# Search among crystals that contain rubidium for a target refractive index

The aim is to find, among 9 crystals that contain rubidium, one with a refractive index of 1.4 ± 0.1. Candidates are calculated one by one with r2SCAN in the unnamed code.

The band gap of each candidate is known from earlier calculations:

| candidate | structure | band gap (eV) |
|---|---|---|
| RbBr | rock salt | 4.89 |
| RbKNb2O6 | R3m | 2.90 |
| Rb2KTa2NbO9 | P3m1 | 2.80 |
| Cs3RbH4 | Pm-3m | 2.20 |
| CsRb3Pb4Br12 | Pm | 3.23 |
| RbCl | rock salt | 5.55 |
| RbI | rock salt | 4.45 |
| Rb2SnCl6 | Fm-3m | 3.05 |
| RbF | rock salt | 6.37 |

Among crystals that contain rubidium, earlier results link a larger band gap to a lower refractive index in most cases. We use this to choose.

The search begins with Rb2KTa2NbO9. The calculated refractive index is 2.2. To bring the value down, a crystal with a larger band gap is chosen. This is RbF (6.37 eV), which gives 1.4. This crystal matches the target. No further candidates are needed.